The aim here is to find the biaxial strain in the (001) plane at which GeO2 (C222_1) has an effective electron mass of 0.640 mₑ, give or take 0.004 mₑ. Each run uses PBE in GPAW. The geometries come from an earlier relaxation with PBEsol. The available settings are limited to -2, -1, 0, +1 and +2 %.

The search opens with a run at 0 %. The result is 0.665 mₑ. That is above the target, and a single run does not show which way to move, so a second run is made at +2 %. It gives 0.701 mₑ.

Drawing a straight line through the last two results puts the target near -1.4 %. We run the nearest available setting, -1 %, and get 0.642 mₑ. That is within tolerance of the target, so the search stops here after three runs.